Search over biaxial strain in the (0001) plane for a given minimum direct gap of Na2HCl (R-3m)

This part of the data set records a search for the biaxial strain in the (0001) plane that brings the minimum direct gap of Na2HCl (R-3m) to 4.06 eV, to within 0.01 eV, using calculations with PBEsol in SIESTA 5.4.2. Because runs are possible only at -2.4, -1.6, -0.8 and 0 %, any setting outside this list lies beyond what the data set can address.

The first run, at -2.4 %, gives 4.14 eV. The search began at one end of the settings, where the result turned out too high. Only one direction was left open after that, and the following run, at -0.8 %, gave 4.06 eV. This is within the tolerance of the target, so the search ended here after two runs.